### Screening crystals of space group Pmmn by maximum zone-centre phonon frequency without LO shift

The task is to find, among 9 crystals of space group Pmmn, a crystal whose maximum zone-centre phonon frequency without LO shift is 530 cm⁻¹ within 10 cm⁻¹. Each candidate is calculated in turn with SevenNet-0, using SevenNet 0.13.0.

From earlier calculations, the candidates have the following volumes per atom:

| candidate | volume per atom (Å³) |
|---|---|
| ScInN2 | 12.25 |
| PtRu5 | 14.31 |
| AlSb | 23.78 |
| ZnSnO2 | 14.80 |
| NiPd | 13.28 |
| NiAg2Sn | 17.16 |
| HfTiN2 | 10.73 |
| NiPd2Sn | 15.48 |
| NiCu2Sn | 13.71 |

The choice of candidate rests on a trend from earlier results for crystals of space group Pmmn. Those with a larger volume per atom mostly show a lower maximum zone-centre phonon frequency without LO shift. First comes NiCu2Sn, whose maximum zone-centre phonon frequency without LO shift is 212 cm⁻¹. The value falls short of the target. A crystal with a smaller volume per atom is next, HfTiN2 with 10.73 Å³, and it gives 529 cm⁻¹. This crystal is the one sought, and the search ends.